# Screening of crystals that contain rhenium by effective electron mass

The aim is to identify which of 8 crystals that contain rhenium has an effective electron mass of 0.98 mₑ within 0.07 mₑ. Candidates are calculated one after another with PBE in VASP.

Earlier calculations provide the band gap for each candidate. These values are collected below.

```
candidate   structure  band gap (eV)
BaCaRe2H18      P-3m1            3.6
CsReO4       I4_1/amd            4.1
NaReO4         I4_1/a            3.6
CsReSe4      I4_1/amd            0.6
Ba2LiReO6       Fm-3m            1.8
TlReS4       I4_1/amd            0.8
CsReS4       I4_1/amd            1.2
NaReS4       I4_1/amd            0.4
```

In earlier results for crystals that contain rhenium, the effective electron mass is mostly larger when the band gap is larger. The selection of candidates is based on this. The search starts with BaCaRe2H18, which gives 1.56 mₑ. This result is above the target, so a crystal with a smaller band gap is taken next: Ba2LiReO6, whose band gap is 1.8 eV. It gives 1.01 mₑ. With this result inside the tolerance, the crystal is identified as the one sought, after two runs.